For Cr3GaN (Pm-3m), I look for the biaxial strain in the (001) plane that brings the maximum zone-centre phonon frequency without LO shift to 686.93 cm⁻¹, with a tolerance of 6.00 cm⁻¹. Each run is a SevenNet-0 calculation in SevenNet. For this question, I am limited to -3.6, -2.4, -1.2 and 0 %.

At 0 % the calculation gives 611.35 cm⁻¹. My first run used a setting at the end of the range, and its value came out too low. Only settings on one side remain, so I try −2.4 % next, which gives 683.49 cm⁻¹. The result is close enough to the target, so I end the search after two runs.